Searching single layers for a wanted in-plane Young's modulus

Here we search among 13 single layers for one with an in-plane Young's modulus of 131 N/m, within 4 N/m. Each candidate is calculated in turn with r2SCAN in GPAW.

The table below gives the mean nearest-neighbour distance for each candidate, as obtained in earlier calculations.

```
candidate   mean nearest-neighbour distance (Å)
Bi2Se3                                     2.90
Bi2Te3                                     3.10
PtSeS                                      2.43
Ga6TeSe3S2                                 2.43
SnBi2Te4                                   3.10
PbBr2                                      3.06
NbSe2                                      2.60
Bi2S3                                      2.78
TaMoTe4                                    2.75
YTeCl                                      2.90
Si5C3                                      1.85
WSeS                                       2.45
WMoSe4                                     2.53
```

Among single layers, a larger mean nearest-neighbour distance has mostly gone together with a lower in-plane Young's modulus in earlier results. This helps us decide which candidate to try.

We start with TaMoTe4, which gives 68 N/m. Too low, so we move to a smaller mean nearest-neighbour distance and try Si5C3 (1.85 Å). Its result is 132 N/m. So this is the crystal in question, and no further candidates need to be checked.